Among 12 crystals of two elements, one with a density of states near the Fermi level of 0.468 states/eV per atom (tolerance 0.040 states/eV per atom) is sought. Candidates are calculated one after the other with RPBE in SIESTA. The geometries were taken from an earlier relaxation with PBEsol. To guide the choice, the table below gives the known mean atomic mass of every candidate.

\begin{tabular}{lr}
\hline
candidate & mean atomic mass (u) \\
\hline
SiC (rock salt) & 20.05 \\
TiAl2 (Cmmm) & 33.94 \\
Mn2Fe3 (Fmmm) & 55.48 \\
Ti2O3 (P-3m1) & 28.75 \\
ScTa (P4/mmm) & 112.95 \\
CdPt3 (Cu3Au type) & 174.41 \\
ZrCu (Cm) & 77.39 \\
TiZn3 (Cu3Au type) & 61.00 \\
VO2 (rutile) & 27.65 \\
Zr2Si (I4/mcm) & 70.18 \\
Ge3C (P3m1) & 57.48 \\
MoC (WC type) & 53.98 \\
\hline
\end{tabular}

In earlier results for crystals of two elements, crystals with a higher mean atomic mass were mostly found to have a higher density of states near the Fermi level. This is taken into account when selecting the next candidate.

The search begins with TiZn3. Its calculated density of states near the Fermi level is 0.762 states/eV per atom. Since the value is too high, the next candidate is VO2, with a lower mean atomic mass of 27.65 u. Its result is 0.466 states/eV per atom. This is the crystal that was looked for, so the search ends here.